Target: a minimum direct gap of 0.403 eV, within 0.010 eV, for ZrSiC2 (P3m1). Setting varied: biaxial strain in the (0001) plane. Method: PBEsol in GPAW. Calculations are available only at -0.75, 0, +0.75 and +1.5 %.

Run one, at 0 %: 0.306 eV. Below the target, and with one run the way to go is unclear. The run at +0.75 % gives 0.398 eV. The value falls within the tolerance, and no further runs are needed.